## Volume per atom of TiFe (CsCl type) as a function of biaxial strain in the (001) plane

Search for the biaxial strain in the (001) plane that brings the volume per atom of TiFe (CsCl type) to 13.1 Å³, within 0.1 Å³. The values are calculated with PBE in CP2K. The set of possible settings is fixed. It consists of 0, +1.2, +2.4 and +3.6 %.

The first run is at +3.6 %. It gives 13.7 Å³.

Because stretching a crystal usually gives it more volume and the current value is too high, the next setting to try is +2.4 %. This yields 13.4 Å³.

A straight line through the last two runs reaches the target at about +1.2 %. The nearest available setting is +1.2 %. It gives 13.2 Å³.

The tolerance is met. The search stops here.